**Which of the crystals that contain lithium reaches the wanted formation energy?**

The goal is a formation energy of -1.20 eV/atom, within 0.09 eV/atom, among 12 crystals that contain lithium. We calculate candidates one by one with PBEsol in VASP 6.6.1.

We start from the mean nearest-neighbour distance of each candidate, which earlier calculations provide. These values appear in the table below.

```
candidate    structure  mean nearest-neighbour distance (Å)
LiScNbBiO6          Pm                                1.970
Li2VSe2          P-4m2                                2.525
K2Li8NbVO10         P1                                1.955
LiVBr4          I4_1md                                2.500
LiCd             Fd-3m                                2.863
Cs3LiF4          Pm-3m                                2.884
LiTaO3            R-3c                                1.974
LiInSi2O6         C2/c                                1.712
Li6NiPb2         P-62m                                2.700
LiVTe2            R-3m                                2.787
Li3Mn3SbO8        C2/m                                1.987
LiMgN             Pnma                                2.102
```

For crystals that contain lithium, earlier results link a larger mean nearest-neighbour distance to a higher formation energy in most cases, and we pick candidates accordingly.

1. Our first calculation, for LiCd, yields -0.27 eV/atom.
2. The result is too high. Next comes LiVBr4, whose mean nearest-neighbour distance is smaller at 2.500 Å, and it yields -1.17 eV/atom.

The search therefore ends with this crystal as the one we are looking for.